The target is a density of 3.877 g/cm³ for Si4SnC (Imm2), with a tolerance of 0.010 g/cm³. The setting varied is the biaxial strain in the (001) plane. Each run uses LDA in CP2K 2026.2. Calculations are available only at -3.6, -2.4, -1.2 and 0 %.

At 0 %, the first run gives 3.792 g/cm³.

A result that is too low calls for a change of setting. The change is chosen because stretching a crystal usually lowers its density. −1.2 % is taken next. It yields 3.843 g/cm³.

A straight line through the last two runs reaches the target at about −2.0 %. The nearest available setting is −2.4 %. It gives 3.901 g/cm³.

−2.4 % and −1.2 % are neighbouring settings. The target of 3.877 g/cm³ lies between their results. Neither result is within the tolerance. The closer one is −2.4 %, with 3.901 g/cm³. A straight line between the two results reaches the target at about −1.9 %.